This search goes through 14 films that contain niobium, calculating the density of states near the Fermi level of each in turn with PBEsol in the unnamed plane-wave code, until one reaches 0.96 states/eV per atom within 0.03 states/eV per atom.

From earlier calculations, each candidate has a known mean nearest-neighbour distance:

| candidate | crystal structure | film | mean nearest-neighbour distance (Å) |
|---|---|---|---|
| NbPt8(001) | I4/mmm | 5.9 Å | 2.70 |
| Nb2WCN2(010) | Amm2 | 4.4 Å | 2.09 |
| Nb2AsP(010) | Imm2 | 15.3 Å | 2.52 |
| NbW(010) | Cmmm | 11.3 Å | 2.73 |
| TaNb(010) | Cmmm | 18.5 Å | 2.80 |
| Nb2AlC(10-10) | P6_3/mmc | 13.4 Å | 2.31 |
| Nb4C3(11-20) | R-3m | 6.2 Å | 2.08 |
| NbCd3(111) | Cu3Au type | 4.9 Å | 2.80 |
| TaNbIr2(101) | – | 9 Å, Ta at the surface | 2.68 |
| TaNbN2(11-20) | P-6m2 | 7.4 Å | 2.09 |
| Ta2NbC3(001) | Immm | 4.7 Å | 2.17 |
| Ta2Nb3WC3(11-20) | – | 9 Å, W at the surface | 2.12 |
| Sr2NbRuO6(100) | I4/m | 11.1 Å | 2.05 |
| NbMnSi2(001) | P2_1 | 9.5 Å | 2.38 |

The choice is guided by earlier results for films that contain niobium: where the mean nearest-neighbour distance is larger, the density of states near the Fermi level is mostly higher too.

The first candidate is Ta2Nb3WC3(11-20), and its density of states near the Fermi level comes out as 0.74 states/eV per atom. With the value too low, NbMnSi2(001) is tried next for its larger mean nearest-neighbour distance of 2.38 Å. Result: 0.67 states/eV per atom. This time the rule fails: NbMnSi2(001) moves away from the target, so more than mean nearest-neighbour distance is at play. The search proceeds. Since the result falls short of the target, NbPt8(001) follows, with a larger mean nearest-neighbour distance of 2.70 Å, and yields 0.97 states/eV per atom. The search ends here, after three runs: this crystal meets the target, 0.96 states/eV per atom.